### Finding the strain along [0001] under uniaxial stress that gives Mg2Ti3O8 (P6_3mc) a chosen volume per atom

This search uses PBEsol in VASP to find the strain along [0001] under uniaxial stress at which Mg2Ti3O8 (P6_3mc) reaches a volume per atom of 10.85 Å³ within 0.01 Å³. The available settings are -1.5, -0.75, 0, +0.75 and +1.5 %. Any answer therefore has to be one of these values.

A first run at +0.75 % returns 10.90 Å³.

The result so far is too high. Since stretching a crystal usually gives it more volume, the next setting should lie on the side that corrects this, so we ran 0 %, which gave 10.85 Å³.

This meets the target within the tolerance, and the search stops here. All together, two runs were made.